The target was a density of 3.97 g/cm³, within 0.10 g/cm³, among 14 crystals of space group P3m1 that contain phosphorus. Each candidate was calculated separately with PET-OMat-S in UPET.

For all candidates, the mean atomic mass had been known in advance:

\begin{tabular}{lr}
\hline
candidate & mean atomic mass (u) \\
\hline
AlGaIn2P4 & 56.3 \\
Al6As3P2N & 38.6 \\
BSbP2 & 48.6 \\
CoNiPI & 68.9 \\
TaNbP2 & 84.0 \\
GaAlP2 & 39.7 \\
Ga5BP6 & 45.4 \\
Al3BiSbP & 73.8 \\
AlGa2AsP2 & 50.5 \\
CoNiPCl & 46.0 \\
CoNiPBr & 57.1 \\
Al3B3PN5 & 17.9 \\
Al3PN2 & 23.3 \\
Al2BP3 & 26.3 \\
\hline
\end{tabular}

Since earlier results for crystals of space group P3m1 that contain phosphorus had mostly paired a higher mean atomic mass with a higher density, this relation was used to pick the next candidate. AlGa2AsP2 was calculated first and gave 3.86 g/cm³. A result that low called for a higher mean atomic mass. The next candidate, AlGaIn2P4, with a mean atomic mass of 56.3 u, gave 3.96 g/cm³. The result matched the target of 3.97 g/cm³ within the tolerance, so this crystal was the one sought.